**Finding the biaxial strain in the (111) plane at which Li2Se (antifluorite) reaches the wanted strain normal to the plane**

I search for the biaxial strain in the (111) plane that gives Li2Se (antifluorite) a strain normal to the plane of -0.9 %, within 0.1 %. The runs use PET-OMat-S in UPET. I can run the calculations at -2, -1, +1 and +2 % and at no other settings.

At -2 %, the first run comes out at 1.1 %. The value so far is too high. Since a crystal that is stretched in a plane usually gets thinner across it, I move to -1 %, which gives 0.6 %. Drawing a straight line through the last two results, I expect the target near +2.0 %. I run the nearest available setting, +2 %, and get -0.9 %. That settles it: +2 % gives -0.9 %, within range of -0.9 %.